### Finding the pressure that gives MgZnSn2O6 (R3) a chosen effective hole mass

We want the effective hole mass of MgZnSn2O6 (R3) to come to 1.988 mₑ, give or take 0.004 mₑ, by changing the pressure. Each run is a calculation with r2SCAN in VASP 6.6.1. These calculations start from structures that had already been relaxed with PBEsol. Only the following settings are available for runs: 0, 2, 4, 6 and 8 GPa.

We begin at 0 GPa and obtain 2.076 mₑ. The result at the extreme setting exceeds the target, which leaves settings on a single side. Of these, 4 GPa is the next to run, and it returns 2.018 mₑ.

From a straight line through the last two points we estimate 6.1 GPa. The closest setting available is 6 GPa, giving 2.005 mₑ. A straight line through the last two runs reaches the target at about 8.6 GPa. The nearest available setting is 8 GPa, which gives 1.988 mₑ. We have reached the target of 1.988 mₑ within the tolerance, which ends the search.